Task: find the biaxial strain in the (0001) plane at which the electronic permittivity of MgZnO2 (P3m1) reaches 3.90, within 0.01. Each trial is a PBEsol calculation in the unnamed code. The settings that can be run are 0, +1, +2 and +3 %, and nothing in between.

The first run, at 0 %, gives 3.85.

Since the starting setting was an extreme one and its result came out too low, the search can only move in one direction. Trying +2 % gives 3.90.

Since this is within the tolerance, no further runs are needed. In total the search took two runs.